We search for the biaxial strain in the (010) plane at which the mean nearest-neighbour distance of Al4NiPt2Ru (Cmmm) reaches 2.5413 Å within 0.0010 Å, computing each run with PBEsol in GPAW. The setup permits runs at -2, -1, 0, +1 and +2 %. No intermediate or further settings enter the calculation.

We start at 0 % and obtain 2.5548 Å.

So far the value is too high. We know that stretching a crystal usually moves its atoms apart. The next run therefore uses -2 % and returns 2.5420 Å. That meets the tolerance, so no further run is needed.